# Setting the share of Te replaced by P to get the target density of states near the Fermi level for AuTe2I (Pmma)

The question was what share of Te replaced by P brings the density of states near the Fermi level of AuTe2I (Pmma) to 0.455 states/eV per atom, give or take 0.009 states/eV per atom. I searched for the answer with LDA in SIESTA. The crystal structures I started from were relaxed with PBE. Of all the settings, only 25, 50, 75 and 100 % are open to me for runs.

I started at 25 % and got 0.349 states/eV per atom. The value from my first run was too low, and that run had used the last setting available in that direction. That left one side only, so I tried 75 % and got 0.450 states/eV per atom. This meets the target of 0.455 states/eV per atom within the tolerance, and I ended the search after two runs.